**Finding a crystal with the right elastic constant C12 among crystals that contain aluminium**

Which of these 9 crystals that contain aluminium has an elastic constant C12 of 36.64 GPa, give or take 3.00 GPa? We go through them one by one, computing the elastic constant C12 with PET-MAD-S 1.6 in UPET 0.3.1. To start with, this is the volume per atom of each candidate from earlier calculations:

```
candidate,volume per atom (Å³)
ScAlN2 (R-3m),9.7
Al3Cu3N2F6 (P-4m2),10.3
Hf3TiAl2C2 (P3m1),15.8
Al5AgWMo (P4/mmm),15.3
Al5As4P (R3m),22.4
Al2SbP (P4/mmm),20.0
AlGaMo6 (Pm-3),15.2
Al4P3N (R3m),17.8
AlGa3Bi2As2 (P3m1),27.3
```

Among earlier results for crystals that contain aluminium, those with a larger volume per atom mostly have a lower elastic constant C12, so that is what guides the choice here.

The first candidate is Hf3TiAl2C2, with an elastic constant C12 of 48.38 GPa. The value lies above the target. A crystal with a larger volume per atom should help, so Al4P3N (17.8 Å³) is next, giving 68.52 GPa. The result for Al4P3N moved away from the target, against the rule of thumb, so the volume per atom isn't the whole story. Still, the search goes on. We're above the target, so we pick Al5As4P, whose volume per atom of 22.4 Å³ is larger. That gives 42.65 GPa. The result is too high, so a crystal with a larger volume per atom comes next: AlGa3Bi2As2, with a volume per atom of 27.3 Å³. It gives 36.18 GPa. This is the one we wanted, and the search ends after four runs.